We seek the biaxial strain in the (100) plane at which FeNiPdPt (Pmmm) has an in-plane stress of -2.751 GPa, to within 0.060 GPa. The answer comes from PET-OMat-S calculations run in UPET. Runs can be carried out at -2.4, -1.2, +1.2 and +2.4 %, and at no other setting.

The search begins at -1.2 %, which yields -2.592 GPa. Because more stretching needs more tensile stress, the search can respond to a value that is too high in a definite way. It continues with -2.4 %. That run gives -2.730 GPa. This meets the target of -2.751 GPa within the tolerance. Two runs were needed in total.